The strain along [010] under uniaxial stress that gives TiNb5AlRu7 (Amm2) a chosen volume per atom

For TiNb5AlRu7 (Amm2), the aim is to locate the strain along [010] under uniaxial stress at which the volume per atom equals 15.48 Å³ within 0.01 Å³. The runs below were done with PBE in the unnamed code. Calculations for this entry are available only at 0, +1, +2 and +3 %.

The opening run is made at +3 % and comes out at 15.62 Å³. Given that stretching a crystal usually gives it more volume, a result that is too high calls for a move toward +1 %. The run there gives 15.52 Å³. Taking a straight line through the previous two runs, the target falls at about +0.2 %, and the closest setting that can be used, 0 %, produces 15.48 Å³. The result lies within the allowed deviation from the target, so the search ends after three runs.